Among 14 crystals that contain niobium I want to find one with a Sommerfeld coefficient of 11.1 mJ/(K²·mol of atoms), within 0.2 mJ/(K²·mol of atoms). The Sommerfeld coefficient is computed with PBEsol+DMFT in w2dynamics 1.1.5 on the bands of Quantum ESPRESSO 7.5 for one candidate after another. For the structures I relied on a prior relaxation with r2SCAN+D3(BJ), a separate method from the one behind these numbers. DMFT describes the paramagnet at 600 K. The table below lists the quasiparticle mass enhancement of every candidate, taken from earlier calculations.

```
candidate    structure  mass enhancement
NbSe2         P6_3/mmc              1.20
NbTe2             Pa-3              2.37
NbS2              Cmcm              1.18
TaNbS4            C2/m              1.09
NbO2               R3m              1.29
Nb2WS6           P-6m2              1.15
NbO2                Cm              1.18
HfNb2Te6         P-31m              1.15
TaNbS4           P-6m2              1.10
NbBSe             R-3m              1.05
NbSnS4            P2/m              1.14
NbPt2Te3Se3       P3m1              1.19
NbSO                Pm              1.11
TaNbS4           P-3m1              1.09
```

Earlier results tell me that, for crystals that contain niobium, the Sommerfeld coefficient mostly follows the quasiparticle mass enhancement. This guides which candidate I try next. The first candidate is TaNbS4 (C2/m). It gives 1.8 mJ/(K²·mol of atoms). The value falls short, so I look for a larger quasiparticle mass enhancement and pick NbTe2, at 2.37. Its result is 11.0 mJ/(K²·mol of atoms). The result lies within the tolerance of the target, which makes this the crystal I wanted.